The task is to find the pressure at which the lattice parameter a of CdTe (zinc blende) reaches 6.2746 Å, within 0.0100 Å. Calculations with LDA in VASP 6.6.1 answer it. Settings are fixed in advance. They are 0, 2, 4 and 8 GPa, and runs are possible at these only.

The search starts at 2 GPa. The result is 6.3391 Å.

So far the result is too high. Since pressure usually shortens the lattice parameters, the search moves to 8 GPa. That run gives 6.1561 Å.

A linear estimate from the last two runs points to about 4.1 GPa. The closest setting that can be used is 4 GPa. The result there is 6.2694 Å.

This is within the tolerance. The search ends.